Matching a set shear modulus: survey of crystals that contain tin

Which of 13 crystals that contain tin has a shear modulus of 74.50 GPa, within 2.00 GPa? Candidates are calculated one by one, using GFN1-xTB in tblite.

Previous calculations provide the mean nearest-neighbour distance for each candidate, as follows.

| candidate | structure | mean nearest-neighbour distance (Å) |
|---|---|---|
| SiSn | P6_3/mmc | 2.47 |
| GeSnC8 | R3m | 1.64 |
| Si5Sn | Amm2 | 2.43 |
| Si2Ge4SnPb | P3m1 | 2.51 |
| Si3Ge2Sn3 | R3m | 2.52 |
| Si4GeSn3 | Pm | 2.46 |
| Si9Sn | I-4 | 2.43 |
| Si7Sn | I-42m | 2.43 |
| Si6GeSn | R3m | 2.44 |
| Si5SnN8 | I-4 | 1.77 |
| Si2GeSn3 | P3m1 | 2.53 |
| Si5Ge2Sn | Pm | 2.44 |
| Si2Ge3Sn | Cc | 2.47 |

In crystals that contain tin, earlier calculations show the shear modulus tending to be lower when the mean nearest-neighbour distance is larger. Candidates are chosen with this in mind.

Starting with Si6GeSn, the shear modulus comes out at 36.89 GPa.

This is below the target, so a crystal with a smaller mean nearest-neighbour distance was chosen next: Si5SnN8, whose mean nearest-neighbour distance is 1.77 Å. It gives 73.16 GPa.

That matches the target of 74.50 GPa, so this is the crystal being looked for.